Adjusting biaxial strain in the (110) plane to reach a chosen mean nearest-neighbour distance in NaTl (Fd-3m)

Goal for NaTl (Fd-3m): find the biaxial strain in the (110) plane that gives a mean nearest-neighbour distance of 3.324 Å, to within 0.001 Å. Runs are done in the unnamed plane-wave code at the PBE level. The available settings are 0, +1, +2 and +3 %, and no others can be run.

Beginning with 0 %, the value comes out at 3.329 Å. First run used the outermost setting, and the value was too high. That leaves settings on one side only. Next: +2 %, which gives 3.318 Å. Straight-line estimate: +0.9 %. The run at +1 %, nearest to it, yields 3.324 Å. This meets the target of 3.324 Å. Search ends.